## Among crystals that contain caesium, a crystal with a given band gap

Here 12 crystals that contain caesium are searched for a band gap of 2.405 eV, within 0.200 eV, with one candidate at a time calculated by SCAN in GPAW 26.7.0. Before these calculations, the structures were relaxed with another method, r2SCAN. Each candidate's mean atomic mass is known beforehand and appears in the table below.

| candidate | structure | mean atomic mass (u) |
|---|---|---|
| CsAsF6 | R-3 | 40 |
| Cs2PtCl6 | Fm-3m | 75 |
| Cs2SnF6 | Fm-3m | 55 |
| Cs2SnBr6 | Fm-3m | 96 |
| CsZn4AsN2 | P4/mmm | 62 |
| Cs3BiAs2F18 | P-3 | 46 |
| CsAlS2 | C2/c | 56 |
| CsCdI2Br | P4/mmm | 116 |
| CsGeCl3 | R3m | 62 |
| CsGeBrCl2 | Cm | 71 |
| Cs2SnCl6 | Fm-3m | 66 |
| Cs2TeBr6 | Fm-3m | 97 |

Earlier results for crystals that contain caesium show that those with a higher mean atomic mass mostly have a smaller band gap, which guides the choice among these candidates.

Calculated first, Cs2SnCl6 gives 3.151 eV. Next, because the value is too high, comes Cs2PtCl6, whose mean atomic mass of 75 u is higher. Its result is 2.412 eV. The crystal thus meets the target within the tolerance, and the search ended.